### Which of the crystals of space group Cm has the required mean nearest-neighbour distance

The problem is to find which of 12 crystals of space group Cm has a mean nearest-neighbour distance of 2.297 Å, within 0.020 Å. The mean nearest-neighbour distance is calculated with PBE+D3(BJ) in GPAW, for one candidate at a time.

Each candidate's mean atomic mass is known already, and the table below lists it.

| candidate | mean atomic mass (u) |
|---|---|
| Ta2PdBr3N3 | 83.3 |
| Si2AsP | 40.5 |
| ZrHfTaSe6 | 102.7 |
| In6TeSe2S3 | 89.2 |
| Ga6SeS5 | 54.8 |
| In2Sb2Te3Se3 | 109.3 |
| HfSn2Se4S2 | 88.4 |
| ZrHf2TeS5 | 81.8 |
| NbMo2S6 | 53.0 |
| InSbTe2Se | 114.2 |
| Mo3SeS5 | 58.6 |
| NbWSe2S2 | 83.1 |

Since earlier results for crystals of space group Cm show that a higher mean atomic mass mostly accompanies a larger mean nearest-neighbour distance, we let the mean atomic mass guide the choice. The first candidate is NbWSe2S2. Its mean nearest-neighbour distance comes out as 2.460 Å. This is too high, so a crystal with a lower mean atomic mass is taken next: Mo3SeS5, with a mean atomic mass of 58.6 u. It gives 2.412 Å. The value lies above the target, which points to a crystal with a lower mean atomic mass. For Si2AsP, with 40.5 u, the result is 2.305 Å. The value is within the tolerance of the target, and this crystal is the one sought.